**Locating a wanted formation energy among crystals that contain iodine**

The task is to find which of 10 crystals that contain iodine has a formation energy of -1.3026 eV/atom, to within 0.0600 eV/atom. Calculations with PBEsol in SIESTA 5.4.2 give the formation energy of one candidate at a time.

The following table reports the mean nearest-neighbour distance of each candidate as known from earlier calculations.

| candidate | mean nearest-neighbour distance (Å) |
|---|---|
| K2Na3I5 (I4/mmm) | 3.21 |
| CsRbInAgI6 (F-43m) | 3.15 |
| Ba2PI (R-3m) | 3.29 |
| RbKPtI6 (F-43m) | 2.95 |
| CaZrPI (R3m) | 2.76 |
| CaCdAg4I2N2 (I4/mmm) | 2.47 |
| Ta2I (C2/m) | 2.73 |
| Na3SbAs2I2 (Fmm2) | 2.90 |
| NaAg3I4 (P-43m) | 2.85 |
| Ca2PI (R-3m) | 2.95 |

The search draws on a trend among crystals that contain iodine: in earlier results, those with a larger mean nearest-neighbour distance mostly show a lower formation energy.

The first candidate is Ba2PI, and its formation energy is -1.6797 eV/atom. Since the value is too low, the search moves to CsRbInAgI6, whose mean nearest-neighbour distance is smaller at 3.15 Å. Its result is -1.2553 eV/atom. This meets the target of -1.3026 eV/atom, so this crystal is the one sought.